## Adjustment of pressure to reach a specified volume per atom for Si8Ge3C5 (Pm)

The pressure required for the volume per atom of Si8Ge3C5 (Pm) to reach 12.6 Å³, within a tolerance of 0.1 Å³, is located by a series of r2SCAN runs in VASP 6.6.1. No settings other than 0, 5, 10 and 20 GPa were available for the calculations.

At 0 GPa, a value of 13.4 Å³ is obtained. The current value was too high. Given that pressure lowers the volume per atom, a run at 5 GPa was carried out, and 13.0 Å³ was found. From a straight line through the two most recent results, the target is expected at about 10.0 GPa. At 10 GPa, the nearest available setting, 12.6 Å³ is obtained. With this value, the target of 12.6 Å³ is reached within the tolerance after three runs, and the search was stopped.